A maximum instantaneous d-shell moment of 3.16 μB, within 0.01 μB, is the target for a search among 11 crystals of space group C222. The calculations use PBEsol+DMFT in w2dynamics, one candidate after another. Before these calculations, the structures had been relaxed with r2SCAN. The calculations assume a paramagnet at 600 K. From earlier calculations, the candidates have the following values of maximum lasting d-shell moment:

\begin{tabular}{lr}
\hline
candidate & max. lasting moment of a d shell (μB) \\
\hline
Ti2TaSi6 & 0.085 \\
Sr2TiTaNi2As4 & 0.275 \\
TiTa2Si6 & 0.052 \\
V2Zn5Al & 2.728 \\
Ti2TaSi4Ge2 & 0.054 \\
Ti2MoSi4Ge2 & 0.087 \\
Ti2VSi4Ge2 & 0.133 \\
TaNb2Ge6 & 0.083 \\
TaV2Ge6 & 0.310 \\
Ti2WSi6 & 0.075 \\
Ti2NbSi4Ge2 & 0.066 \\
\hline
\end{tabular}

The search is guided by a trend seen in earlier results for crystals of space group C222: where the maximum lasting d-shell moment is larger, the maximum instantaneous d-shell moment is mostly larger as well.

The search starts with Ti2VSi4Ge2, which gives 1.87 μB. The result is too low. A crystal with a larger maximum lasting d-shell moment follows, V2Zn5Al at 2.728 μB, and gives 3.17 μB. Its result meets the target of 3.16 μB within the tolerance, and the search among the crystals ends.